## Finding the biaxial strain in the (001) plane at which Si2GeSnO8 (P2/m) reaches a target in-plane stress

This section seeks the biaxial strain in the (001) plane that brings the in-plane stress of Si2GeSnO8 (P2/m) to −5.74 GPa, within 1.00 GPa. The calculations are done with rigid-ion Morse in LAMMPS 22 Jul 2025. Only the settings -2.4, -1.2, +1.2 and +2.4 % were available for the runs.

At −2.4 %, the first run yields −12.01 GPa.

It is known that more stretching needs more tensile stress. With the present value too low, the next run therefore uses +1.2 %, which yields 5.42 GPa.

Linear estimation from the last two runs gives about −1.1 %. Of the available settings, −1.2 % lies nearest, and it yields −5.82 GPa.

With this value inside the tolerance, the search is complete after three runs.